## Search among crystals of space group P2_1/m for a target band gap

Which of 13 crystals of space group P2_1/m has a band gap of 2.817 eV, within 0.200 eV? Candidates were calculated one at a time with LDA in Quantum ESPRESSO 7.5. Each candidate's formation energy, known from previous calculations, is shown in the table below.

```
candidate    formation energy (eV/atom)
In2TeS                          -0.3506
TiVCo2Si2                       -0.8099
Mg2ZnO3                         -2.5835
GeSn2N4                         -0.0628
PbSeO3                          -1.2857
LaYO3                           -3.8319
Si2GeN4                         -1.1097
Al4CoNi3Si4                     -0.5083
Hf2GeN4                         -1.2810
K4I2BrCl                        -1.8970
Ni4SiGe3                        -0.4302
ZrTiSi2                         -0.9089
PbSO3                           -1.6129
```

Previous results for crystals of space group P2_1/m indicated that the band gap mostly fell as the formation energy rose, those with a higher formation energy having a smaller band gap. The search followed this. The first candidate was LaYO3, with a band gap of 3.922 eV. The result was too high. Next came Mg2ZnO3, with a higher formation energy of -2.5835 eV/atom, which gave 3.337 eV. By a straight line through the last two points, the target lay at a formation energy of about -1.4738 eV/atom. Among the remaining candidates PbSO3 was nearest (-1.6129 eV/atom) and gave 3.364 eV. With PbSO3, the result moved away from the target despite its formation energy. The rule of thumb did not hold here, and the search went on. Since the value exceeded the target, Hf2GeN4, with its higher formation energy of -1.2810 eV/atom, was taken next, giving 1.591 eV. A linear estimate from the last two results pointed to a formation energy of about -1.5105 eV/atom. The nearest remaining candidate was PbSeO3 (-1.2857 eV/atom), which gave 2.882 eV. The crystal sought had been found, after five runs.